Which of 11 crystals of space group Cm that contain nitrogen has a longitudinal speed of sound of 10.4 km/s, within 0.1 km/s? To answer this, the longitudinal speed of sound is calculated candidate by candidate at the PET-MAD-S 1.6 level using UPET 0.3.1. For each candidate, the mean atomic mass is available in advance and is shown below.

```
candidate    mean atomic mass (u)
Al3Ga2InPN5                    36
AlGa3P2N2                      41
Ta4VCN4                        84
ZrHf2TiN4                      69
Hf2Ti2CN3                      63
Ta4WMoC2N4                     90
Al6As3P2N                      39
YAl3In4N8                      46
Zr3HfTiN5                      57
NaLiSi4N6                      19
In3SbAsN                       93
```

Earlier results for crystals of space group Cm that contain nitrogen indicate that those with a higher mean atomic mass mostly have a lower longitudinal speed of sound, and this trend guides the choice of candidates. The initial calculation, for Al6As3P2N, returns a longitudinal speed of sound of 6.7 km/s. As this falls short of the target, a crystal with a lower mean atomic mass is chosen next: NaLiSi4N6, with 19 u, which gives 10.4 km/s. NaLiSi4N6 meets the target with 10.4 km/s, after two runs.